Selecting from crystals that contain lutetium by Drude plasma energy

Problem: find one of 12 crystals that contain lutetium with a Drude plasma energy of 2.8 eV, allowing 0.2 eV. Calculations use PBE in VASP, one candidate at a time.

From earlier calculations, the candidates have the following Fermi velocity:

```json
[
  {"candidate": "LuInAu2 (Heusler)", "mean Fermi velocity (×10⁵ m/s)": 9.0},
  {"candidate": "LuCoC2 (Amm2)", "mean Fermi velocity (×10⁵ m/s)": 2.5},
  {"candidate": "LuFeC2 (Amm2)", "mean Fermi velocity (×10⁵ m/s)": 2.3},
  {"candidate": "LuAu (CsCl type)", "mean Fermi velocity (×10⁵ m/s)": 7.2},
  {"candidate": "LuGa3 (Cu3Au type)", "mean Fermi velocity (×10⁵ m/s)": 8.0},
  {"candidate": "LuS (rock salt)", "mean Fermi velocity (×10⁵ m/s)": 9.1},
  {"candidate": "LuTl3 (Cu3Au type)", "mean Fermi velocity (×10⁵ m/s)": 6.8},
  {"candidate": "LuAg2 (I4/mmm)", "mean Fermi velocity (×10⁵ m/s)": 6.6},
  {"candidate": "LuNiC2 (Amm2)", "mean Fermi velocity (×10⁵ m/s)": 3.9},
  {"candidate": "LuB2 (P6/mmm)", "mean Fermi velocity (×10⁵ m/s)": 6.8},
  {"candidate": "LuPd3 (Cu3Au type)", "mean Fermi velocity (×10⁵ m/s)": 4.1},
  {"candidate": "LuAl3 (Cu3Au type)", "mean Fermi velocity (×10⁵ m/s)": 7.0}
]
```

For crystals that contain lutetium, earlier results indicate that the Drude plasma energy is mostly higher where the Fermi velocity is higher. The choice of candidates follows this trend.

The first run concerns LuPd3 and gives 4.7 eV. This result is too high. A crystal with a lower Fermi velocity is tried next. That is LuFeC2, with a Fermi velocity of 2.3 ×10⁵ m/s. It gives 2.8 eV. The condition is satisfied, and the search is complete after two runs.